How the strain along [100] under uniaxial stress is chosen to give GaInN2 (P-4m2) a wanted mean nearest-neighbour distance

A value of the strain along [100] under uniaxial stress is looked for at which the mean nearest-neighbour distance of GaInN2 (P-4m2) lies within 0.001 Å of 2.036 Å. The calculations are done in Quantum ESPRESSO with PBE. For this question, the settings at which runs can be carried out are -2, -1, 0, +1 and +2 %, and no others.

The first run is made at 0 %, and a value of 2.041 Å is obtained.

A value that is too high has been obtained. As stretching a crystal usually moves its atoms apart, the next run is made at −1 %. This run yields 2.036 Å. The target is therefore met within the tolerance, and the search ends here after two runs.